Choosing the biaxial strain in the (110) plane for a target density in CoSi (P2_13)

For CoSi (P2_13), we search for the biaxial strain in the (110) plane that gives a density of 6.838 g/cm³, with a tolerance of 0.020 g/cm³. The calculations use N12 in VASP 6.6.1. Runs can only be done at the following settings: -3, -1.5, 0, +1.5 and +3 %.

Starting at 0 %, we obtain 6.714 g/cm³. We know that stretching a crystal usually lowers its density. With the current value too low, that points towards -1.5 %, and the run there gives 6.832 g/cm³. This is within the tolerance of the target, so the search stops here.